### Finding a target band gap among crystals of space group Cmcm

Which of 15 crystals of space group Cmcm has a band gap of 3.00 eV, within 0.20 eV? The band gap is calculated for one candidate at a time, with LAK in VASP 6.6.1. All structures come from an earlier relaxation with PBE. Each candidate comes with a known mean atomic mass:

<table>
<tr><th>candidate</th><th>mean atomic mass (u)</th></tr>
<tr><td>NiCu2Sn</td><td>76</td></tr>
<tr><td>MgZr2O5</td><td>36</td></tr>
<tr><td>MgHf2O5</td><td>58</td></tr>
<tr><td>MnSO4</td><td>25</td></tr>
<tr><td>MgGe2O5</td><td>31</td></tr>
<tr><td>MgTi2O5</td><td>25</td></tr>
<tr><td>RbAu2Br3</td><td>120</td></tr>
<tr><td>ZrCu</td><td>77</td></tr>
<tr><td>FeNi2</td><td>58</td></tr>
<tr><td>MgAg2</td><td>80</td></tr>
<tr><td>CuAgAu2Sn2</td><td>134</td></tr>
<tr><td>LaMnSi2</td><td>63</td></tr>
<tr><td>NiAgAu2Sn2</td><td>133</td></tr>
<tr><td>ZnSn2O5</td><td>48</td></tr>
<tr><td>NaBF4</td><td>18</td></tr>
</table>

The choice is guided by earlier results. In crystals of space group Cmcm, a higher mean atomic mass mostly comes with a smaller band gap.

Candidate one is ZrCu. Its calculated band gap is 0.00 eV.

Too low. We move to a lower mean atomic mass and pick MgGe2O5 (31 u). The result is 2.97 eV.

That is close enough to 3.00 eV. The search ends after two runs.